I want to know at what pressure the maximum zone-centre phonon frequency without LO shift of PbF4 (I4/mmm) comes to 606.9 cm⁻¹, within 1.0 cm⁻¹, and I determine this from PBE+D3(BJ) calculations run in Quantum ESPRESSO 7.5. Only the following settings can be run: 0, 2, 4 and 8 GPa.

Starting point: 0 GPa, with a result of 580.6 cm⁻¹. I began at one end of the available settings. The value was too low, so the only settings left to try were on one side, and I continued with 4 GPa. It gave 591.9 cm⁻¹. A linear estimate from the last two points puts the target near 9.3 GPa. I ran the closest setting, 8 GPa, and got 607.1 cm⁻¹. That meets the target within tolerance. I ended the search after three runs.